**Selecting among crystals that contain copper by density**

This section follows a search through 12 crystals that contain copper for a density of 4.427 g/cm³, with a tolerance of 0.400 g/cm³, where each candidate was calculated in turn with r2SCAN in the unnamed plane-wave code.

The following table gives the known mean atomic mass of each candidate.

| candidate | mean atomic mass (u) |
|---|---|
| AlCuAg2 (Pmm2) | 76.6 |
| Ba2CuSe3 (P-6) | 95.9 |
| Cu3AsSe4 (P-43m) | 72.7 |
| Ta2AlCu (P4/mmm) | 113.1 |
| GaCd2CuS4 (I-42m) | 60.8 |
| Ni3Cu3Se5S (P3m1) | 66.1 |
| AlCu2Sn3 (Fmm2) | 85.0 |
| CuSiO3 (Imm2) | 27.9 |
| Al2GaInCu4O8 (C2/m) | 38.8 |
| Cu2W (P6/mmm) | 103.6 |
| Ni2CuSn3 (R-3c) | 89.5 |
| CuAgIrRu (P3m1) | 116.2 |

Since earlier results for crystals that contain copper mostly pair a higher mean atomic mass with a higher density, candidates were chosen with this in mind.

The first candidate is Ni2CuSn3, whose density comes out as 8.522 g/cm³.

Since the result lies above the target, the next candidate has a lower mean atomic mass. It is GaCd2CuS4, at 60.8 u, and it gives 4.630 g/cm³.

The value is close enough to 4.427 g/cm³ to identify this crystal as the one sought, after two runs.